One candidate at a time, the transverse speed of sound of 11 crystals that contain nickel is calculated with EAM in LAMMPS until one comes to 2.140 km/s within 0.040 km/s.

Below is the mean nearest-neighbour distance of each candidate, taken from earlier calculations.

| candidate | mean nearest-neighbour distance (Å) |
|---|---|
| CoNi6Pt (Fm-3m) | 2.506 |
| Fe7Ni (Pmmm) | 2.447 |
| Al7Co2Ni2Cu4 (P3m1) | 2.510 |
| Ni7Pd (Fm-3m) | 2.532 |
| Fe2Co2Ni3Pd (Pmm2) | 2.517 |
| NiCu5AgPt (Pmm2) | 2.543 |
| Ni8W (I4/mmm) | 2.461 |
| NiCu2Au (P2/m) | 2.603 |
| Ni2PdPt (I4/mmm) | 2.598 |
| Co2Ni3Cu3 (P-4m2) | 2.507 |
| Fe4CoNi4Pt (Pm) | 2.497 |

Among crystals that contain nickel, a larger mean nearest-neighbour distance has mostly gone with a lower transverse speed of sound in earlier results. The choice follows this. Starting with Fe4CoNi4Pt, the calculated transverse speed of sound is 2.256 km/s. Above target. Next is Al7Co2Ni2Cu4, whose mean nearest-neighbour distance is larger, at 2.510 Å. It returns 2.147 km/s. This crystal is the one sought, and the search ends.